At which pressure does the lattice parameter b of ZnGeB4 (Pmmm) reach 3.42 Å, within 0.01 Å? We answered this with calculations using LDA in CP2K. Calculations are available only at 0, 3, 6 and 9 GPa, so the answer is limited to these settings.

The first run, at 0 GPa, gives 3.50 Å.

It is known that pressure usually shortens the lattice parameters. As the value so far is too high, the search turned to 6 GPa, where the result was 3.42 Å. This lies within the tolerance around the target of 3.42 Å, so the search ends after two runs.